The question was at which biaxial strain in the (001) plane the band gap of ZnTe (zinc blende) reached 1.879 eV, within 0.010 eV. I answered it with calculations using r2SCAN in GPAW. The calculations could only be run at -1.5, 0, +1.5 and +3 %.

The first run, at 0 %, gave 1.848 eV. Too low, and one point was not enough to know the direction. A second run at +1.5 % gave 1.697 eV. The result moved the wrong way, so the next setting was −1.5 %, on the opposite side. It gave 1.875 eV. That matched the target of 1.879 eV within the tolerance, so I stopped.